### A target ionisation energy among films with (11-20) faces that contain tellurium

Here we have 9 films with (11-20) faces that contain tellurium, and we want the one whose ionisation energy is 4.92 eV, give or take 0.04 eV. The ionisation energy of each candidate gets calculated with r2SCAN in VASP, one after the other. Before any of these calculations, the crystal structures had been relaxed with PBEsol, which is another method.

From earlier calculations we already know the band gap of each candidate:

```
candidate,crystal structure,film,band gap (eV)
Zn2Cd2TeS3(11-20),–,"8 Å, Te at the surface",2.67
Ge3TeSeS(11-20),P3m1,9.9 Å,0.62
Mg3TeSeS(11-20),P3m1,10.6 Å,2.75
LiScTe2(11-20),R3m,9.2 Å,1.08
MgCd3Te2S2(11-20),R3m,6.5 Å,2.13
Ag6TeO6(11-20),R-3,10.3 Å,0.53
GeSn4Te5(11-20),R-3m,8.8 Å,0.52
ScInTeS(11-20),–,"7 Å, Te at the surface",0.99
CdHgTeS(11-20),P3m1,8.7 Å,1.59
```

So for films with (11-20) faces that contain tellurium, earlier results say the band gap and the ionisation energy mostly rise together. A larger band gap tends to mean a higher ionisation energy, and we pick on that basis.

The search opens with GeSn4Te5(11-20), with an ionisation energy of 4.49 eV. This undershoots. The search turns to LiScTe2(11-20), whose band gap is larger at 1.08 eV. The result is 4.97 eV. Drawing a straight line through these two points, the target falls near a band gap of 1.02 eV. Closest among the remaining crystals is ScInTeS(11-20) (0.99 eV), which gives 4.84 eV. So this is where the search ends up after three runs. From the results so far and the rule we used to steer it, the crystal we want should have a band gap between 0.99 eV and 1.08 eV, with 4.92 eV as the goal. None of the candidates we haven't tried yet falls inside that range. The closest result was for LiScTe2(11-20), at 4.97 eV.